This section follows a search for the biaxial strain in the (001) plane that brings the density of HfGeO4 (Cmmm) to 8.06 g/cm³, with a tolerance of 0.03 g/cm³, based on LDA runs in GPAW 26.7.0. Runs are available at -3, -1.5, 0, +1.5 and +3 % and at no other settings, which means the setting in question can only be one of these.

At 0 %, the first value obtained is 8.12 g/cm³.

It is known that stretching a crystal usually lowers its density. With the current value too high, this pointed the search toward +1.5 %, and the run there gave 7.96 g/cm³.

The search ended without a setting inside the tolerance. Between the neighbouring settings 0 % and +1.5 %, the results bracket 8.06 g/cm³, yet both miss it by too much. The closest is 0 % with 8.12 g/cm³, while linear interpolation places the target near +0.6 %.